The aim is to find the biaxial strain in the (001) plane at which the volume per atom of TiNbSi4 (F222) reaches 13.811 Å³ within 0.030 Å³. Each run uses PBEsol in VASP 6.6.1. Only the settings -2.25, -1.5, -0.75 and 0 % are available for calculation.

A first calculation at 0 % gives 14.088 Å³. The last result was too high. The relevant physical fact is that stretching a crystal usually gives it more volume. Accordingly, -1.5 % was chosen next. This run gave 13.744 Å³. The target lies between the results at -1.5 % and 0 %. The next run is at -0.75 %, between the two, and gives 13.915 Å³. The settings -1.5 % and -0.75 % are neighbours among those available. The target of 13.811 Å³ lies between their results. Neither result is within the tolerance. The closer one comes from -1.5 %, with 13.744 Å³. A straight line between the two results reaches the target at about -1.21 %.